# The Drude plasma energy of LaH2 (fluorite) as a function of pressure

Calculations with LDA in VASP 6.6.1 serve to find the pressure that brings the Drude plasma energy of LaH2 (fluorite) to 4.198 eV, to within 0.020 eV. Calculations are available only at 0, 2.5, 5 and 10 GPa, so the answer must be chosen from these settings.

In the first run, at 0 GPa, the value obtained is 3.989 eV. The opening run, at the outermost setting, returned a value that is too low. The remaining candidates all lie on one side of it, so 2.5 GPa follows, with a result of 4.088 eV. A linear estimate places the target at about 5.3 GPa. At 5 GPa, the nearest available setting, the result is 4.184 eV. This meets the target of 4.198 eV within the tolerance, and no further runs are needed.